Searching films that contain nickel for a given maximum atomic spin moment

The maximum atomic spin moment is to be 0.88 μB, within 0.10 μB, for one of 10 films that contain nickel. Candidates are calculated singly with PBEsol, using SIESTA. The crystal structures had previously been relaxed with PBE. The following table lists the density of states near the Fermi level for each candidate, taken from earlier calculations.

\begin{tabular}{lrrr}
\hline
candidate & crystal structure & film & DOS within 0.2 eV of the Fermi level (states/eV per atom) \\
\hline
Fe2Ni2W(0001) & – & 8 Å, W at the surface & 1.163 \\
MnFeNi2(100) & I-4m2 & 7.1 Å & 1.010 \\
CoNi3B2(110) & Fmm2 & 5.4 Å & 1.000 \\
MnFeCoNi(110) & P4mm & 8.2 Å & 0.704 \\
CrNiTe2(010) & Imm2 & 5.7 Å & 0.847 \\
Fe3Ni2(100) & C2/m & 11.6 Å & 1.059 \\
Fe2Ni3(100) & C2/m & 7.2 Å & 1.123 \\
NiPd(11-20) & R-3m & 9.4 Å & 1.734 \\
Mn4Al6Co5Ni5(110) & – & 10 Å, Mn at the surface & 0.669 \\
Fe2Co2NiPt(110) & P4/mmm & 6.1 Å & 0.951 \\
\hline
\end{tabular}

Earlier results suggest that, for films that contain nickel, a higher density of states near the Fermi level usually comes with a smaller maximum atomic spin moment, so we choose accordingly.

We begin with Fe3Ni2(100), which gives 2.75 μB. The value is too high. Moving to a higher density of states near the Fermi level, NiPd(11-20) (1.734 states/eV per atom) gives 0.92 μB. This crystal therefore meets the requirement, which ends the search.